The target is a mean nearest-neighbour distance of 2.3175 Å for Ni4Si3Ge (R3), to within 0.0020 Å. Runs with r2SCAN in the unnamed plane-wave code at different values of the biaxial strain in the (0001) plane are used to locate it. Only the settings -3.6, -2.4, -1.2 and 0 % were available for the runs.

The initial setting is 0 %, and it gives 2.3521 Å. With the value too high, the choice of the next setting follows from the fact that stretching a crystal usually moves its atoms apart. Accordingly, -2.4 % is tried next, and it yields 2.3305 Å. From a straight line through the latest two values, the target falls at roughly -3.8 %. Running the nearest setting, -3.6 %, gives 2.3162 Å. This is within the tolerance, and the search ends with three runs in total.